We search for the biaxial strain in the (001) plane that brings the mean nearest-neighbour distance of GaN (zinc blende) to 1.957 Å. The tolerance is 0.002 Å. All runs use PBE+D3(BJ)-ATM in the unnamed code. We can run at -2.4, -1.2, 0, +1.2 and +2.4 %. No other settings are possible.

First run: at +1.2 %, the value is 1.965 Å.

The current value is too high. The next setting follows from physics, because stretching a crystal usually moves its atoms apart. We choose -1.2 %. It yields 1.951 Å.

By a linear estimate, the target lies at about -0.2 %. The next run is at 0 %, the nearest available setting. It yields 1.958 Å.

With 1.958 Å at 0 %, the target is met after three runs.

The table gives each run in the sequence in which it was done.

```json
[
  {"strain (%)": 1.2, "mean nearest-neighbour distance (Å)": 1.965},
  {"strain (%)": -1.2, "mean nearest-neighbour distance (Å)": 1.951},
  {"strain (%)": 0, "mean nearest-neighbour distance (Å)": 1.958}
]
```